The search covers 8 crystals that contain vanadium, looking for a Debye temperature of 704.84 K within 9.00 K. I calculated the Debye temperature for one candidate at a time, with PET-OMAD-S in UPET 0.3.1. The table below gives the mean atomic mass of each candidate, which was known in advance.

\begin{tabular}{lr}
\hline
candidate & mean atomic mass (u) \\
\hline
Ti3V3GaGe (R3) & 54.85 \\
TiVWSi6 (P2) & 50.13 \\
ZrTiV2Si8 (C222) & 38.80 \\
Ta2NbV2C5 (Imm2) & 61.67 \\
Ti2VCN2 (P3m1) & 31.12 \\
ZrTiVN3 (I4mm) & 38.68 \\
Ta3V2WC6 (P-6) & 75.05 \\
NbVC2 (Imma) & 41.97 \\
\hline
\end{tabular}

The choice is guided by earlier results for crystals that contain vanadium: in those, a higher mean atomic mass mostly came with a lower Debye temperature. I started with Ta3V2WC6, which gives 493.46 K. That is too low, so the next candidate should have a lower mean atomic mass: TiVWSi6, with a mean atomic mass of 50.13 u. It gives 627.58 K. A straight line through the last two results puts the target at a mean atomic mass of about 35.77 u. Of the crystals left, ZrTiVN3 comes nearest (38.68 u), and it gives 708.04 K. This crystal is the answer, since its result is within the tolerance of the target.